## Matching a wanted formation energy within crystals that contain tungsten

Among 12 crystals that contain tungsten, we are looking for a formation energy of -0.502 eV/atom, within 0.020 eV/atom, calculating one candidate after another with PBE+D3(BJ) in GPAW 26.7.0.

Here is the volume per atom of every candidate, as found in earlier calculations.

```json
[
  {"candidate": "Ta2W2Se3S5", "structure": "Cm", "volume per atom (Å³)": 19.029},
  {"candidate": "NbWS4", "structure": "P-6m2", "volume per atom (Å³)": 17.971},
  {"candidate": "VW3S8", "structure": "P-6m2", "volume per atom (Å³)": 17.177},
  {"candidate": "WMoSe4", "structure": "P2_1/m", "volume per atom (Å³)": 20.236},
  {"candidate": "ReW2MoS8", "structure": "Pm", "volume per atom (Å³)": 17.672},
  {"candidate": "TaNbW2Se4S4", "structure": "P-6m2", "volume per atom (Å³)": 19.210},
  {"candidate": "WMoSe4", "structure": "P-6m2", "volume per atom (Å³)": 19.741},
  {"candidate": "W3MoSe6S2", "structure": "P3m1", "volume per atom (Å³)": 19.131},
  {"candidate": "ReWMoS6", "structure": "Cm", "volume per atom (Å³)": 17.031},
  {"candidate": "VWMo2Se8", "structure": "P-6m2", "volume per atom (Å³)": 19.584},
  {"candidate": "WSe2", "structure": "P6_3/mmc", "volume per atom (Å³)": 19.800},
  {"candidate": "VW3Se3S5", "structure": "P3m1", "volume per atom (Å³)": 18.083}
]
```

Previous calculations on crystals that contain tungsten show a pattern: where the volume per atom is larger, the formation energy is mostly higher as well. This steers our choice.

Our first calculation, for ReWMoS6, gives -0.793 eV/atom. The result is below the target, so the next pick has a larger volume per atom. That is Ta2W2Se3S5, with 19.029 Å³, and it gives -0.921 eV/atom. For Ta2W2Se3S5 the result moved away from the target, which shows that the volume per atom alone does not settle it. The search continues. To bring the value up to the target, we chose a crystal with a larger volume per atom, namely WMoSe4 (P2_1/m) at 20.236 Å³. The result is -0.510 eV/atom. That matches the target of -0.502 eV/atom, so this crystal is our answer and the search is done.